At which strain along [110] under uniaxial stress does the transverse strain of TiAl3 (I4/mmm) reach 0.209 %, within 0.020 %? We answer this with PBE calculations in SIESTA. We can only run the calculations at -2, -1, +1 and +2 %.

Run one is at +1 %. It gives -0.105 %. The value so far is too low. Since a crystal that is stretched in one direction usually shrinks across it, we move to -1 %, which gives 0.106 %. A linear estimate based on the last two runs gives -2.0 %. Next is -2 %, the closest available setting, with a result of 0.210 %. The value lies within the tolerance of the target, so no further runs are needed.